For Si2C (C2/m), the surface energy should be 1.484 J/m², within 0.007 J/m². Which thickness of a film with (010) faces gives this? PET-OMAD-S calculations in UPET 0.3.1 are used to find out. The available settings are 4.8, 6.5, 8.1 and 9.7 Å, and no others.

Start at 4.8 Å. The result is 1.571 J/m².

The first value was too high, and it came from an end setting. Only one direction is open. The next run uses 8.1 Å and gives 1.488 J/m². Result: 8.1 Å gives 1.488 J/m². This is close enough to 1.484 J/m². In total, two runs were made.